Search over the share of In replaced by Ga for a target mean nearest-neighbour distance of In2AsP (Cm)

At which share of In replaced by Ga does the mean nearest-neighbour distance of In2AsP (Cm) come to 2.3999 Å, within 0.0070 Å? This is determined with PBEsol in VASP. Calculations are available for 0, 16.7, 66.7, 83.3 and 100 % only.

The search is started at 66.7 %, which gives 2.4241 Å. The value is too high. Since one run does not show which way to go, a second run is made at 83.3 %, giving 2.4008 Å. This result lies within the tolerance, so no further runs are made.